For Ga3In4As5P2 (R3m), I searched for the biaxial strain in the (0001) plane that gives an in-plane stress of −3.05 GPa within 0.30 GPa, using calculations with MACE-MPA-0 in MACE 0.3.16. The settings available to me were -2.4, -1.2, +1.2 and +2.4 %, and no others.

I began with a run at −1.2 %, which gave −1.40 GPa. The value so far was too high. Since more stretching needs more tensile stress, I moved to −2.4 %, which gave −2.92 GPa. So the answer is −2.4 %, where the value is −2.92 GPa. This took two runs.